**Finding a suitable band gap among crystals that contain aluminium**

One by one, 15 crystals that contain aluminium are calculated with LDA in CP2K, with the goal of finding a band gap of 0.408 eV within 0.100 eV. Before these calculations, the crystal structures had been relaxed with r2SCAN. The following table gives the mean atomic mass, already available for all candidates.

| candidate | structure | mean atomic mass (u) |
|---|---|---|
| Zr4Al3C6 | P6_3/mmc | 39.84 |
| AlGa2InAs2N2 | Cm | 57.39 |
| Al2Ga2As3P | P-4m2 | 56.14 |
| AlCo | Pnma | 42.96 |
| AlGaB2N4 | Cm | 21.79 |
| MgAl2SnO6 | R32 | 29.30 |
| CdAl2O4 | spinel | 32.91 |
| AlGa3O6 | R3 | 33.21 |
| Y7AlN8 | Cm | 47.59 |
| InAlN2 | I-42d | 42.45 |
| Y3ScAl2N6 | Pmmm | 37.47 |
| LaScAl4 | Pmma | 48.63 |
| Sc2AlN3 | Immm | 26.49 |
| Zr3Al3C5 | P6_3/mmc | 37.70 |
| Al3Ga2InN6 | Cm | 34.94 |

Within crystals that contain aluminium, earlier results link a higher mean atomic mass to a smaller band gap in most cases, which offers a guide for the search.

The search starts with AlCo, whose band gap is found to be 0.000 eV. Since the value is too low, we move to a crystal with a lower mean atomic mass, namely Zr3Al3C5 at 37.70 u. Its result is 0.000 eV. Being below the target, this result leads us to Al3Ga2InN6, which has a lower mean atomic mass of 34.94 u. The calculation returns 2.054 eV. Drawing a straight line through the two most recent results, the target corresponds to a mean atomic mass of roughly 37.15 u. Of the candidates left, Y3ScAl2N6 (37.47 u) is nearest, and its result is 0.358 eV. This meets the target: Y3ScAl2N6 has a value of 0.358 eV, and the search is complete after four runs.